Among 9 crystals of space group P-6m2, we want one with a longitudinal speed of sound of 3.448 km/s, give or take 0.200 km/s. The calculations use MACE-MPA-0 in MACE 0.3.16 and treat one candidate per run.

The table below lists the mean nearest-neighbour distance of every candidate, as known from earlier calculations.

\begin{tabular}{lr}
\hline
candidate & mean nearest-neighbour distance (Å) \\
\hline
Cu6PtRh & 2.61 \\
Mn6NiIr & 2.50 \\
TaVBe2C2 & 1.95 \\
Nb4VC2N3 & 2.20 \\
Mg3BiAs2P & 2.61 \\
Mn6PtIr & 2.49 \\
Mn6PdIr & 2.55 \\
LiZn7 & 2.73 \\
Zn3Pt & 2.68 \\
\hline
\end{tabular}

In earlier results for crystals of space group P-6m2, the longitudinal speed of sound has mostly been lower where the mean nearest-neighbour distance is larger, so the mean nearest-neighbour distance serves as a guide for picking candidates. For the first candidate, Mn6NiIr, the calculation gives 5.249 km/s. Since the value is too high, we pick LiZn7, whose mean nearest-neighbour distance is larger at 2.73 Å. The calculation gives 3.516 km/s. That settles it after two runs: this crystal is the one we were looking for.